Goal: a mean nearest-neighbour distance of 2.1569 Å, to within 0.0200 Å. The candidates are 14 crystals that contain oxygen. r2SCAN calculations in VASP 6.6.1 are run for one at a time.

The table lists the known mean atomic mass of each candidate:

| candidate | structure | mean atomic mass (u) |
|---|---|---|
| ZrHf2MoO8 | P-42m | 56 |
| Y2O3 | Pbcn | 45 |
| Ba3CaTa2O9 | P6_3/mmc | 64 |
| Mg3Cd2O5 | R-3m | 38 |
| MnCr2O4 | spinel | 32 |
| TiSn3O8 | P3m1 | 44 |
| Mg2P2O7 | C2/m | 20 |
| CdHgO2 | R-3m | 86 |
| V2Mn2O7 | C2/m | 29 |
| La2TiO5 | Pnma | 51 |
| PbTiO3 | Amm2 | 61 |
| ZnSnO2 | I-42d | 54 |
| AgAuO | P4/mmm | 107 |
| MgSiSnO5 | Amm2 | 31 |

For crystals that contain oxygen, earlier results help. When the mean atomic mass is higher, the mean nearest-neighbour distance is mostly larger as well. The choice follows this trend.

Candidate one is ZrHf2MoO8. Its calculated mean nearest-neighbour distance is 2.0517 Å. The value is below the target. Next is Ba3CaTa2O9, with a higher mean atomic mass of 64 u. It gives 2.1666 Å. Close enough. This is the crystal with a result near 2.1569 Å, and no more candidates are needed.